Using SevenNet with SevenNet-0, we searched for the biaxial strain in the (001) plane that brought the strain normal to the plane of Fe3Co7 (Amm2) to 1.18 %, within a tolerance of 0.10 %. Only the settings -2, -1, +1 and +2 % were available for the calculations.

At -2 %, the initial run resulted in 1.48 %.

The next step followed from the fact that a crystal that is stretched in a plane usually gets thinner across it. Given that the value so far was too high, +1 % was evaluated and produced -0.82 %.

Since the target fell between the values obtained at -2 % and +1 %, an intermediate run at -1 % followed and yielded 0.75 %.

No available setting met the target. The target of 1.18 % lay between the results for -2 % and -1 %, which are neighbouring settings, but neither result fell within the tolerance. The closest was -2 %, with 1.48 %. Linear interpolation between the two results placed the target at about -1.6 %.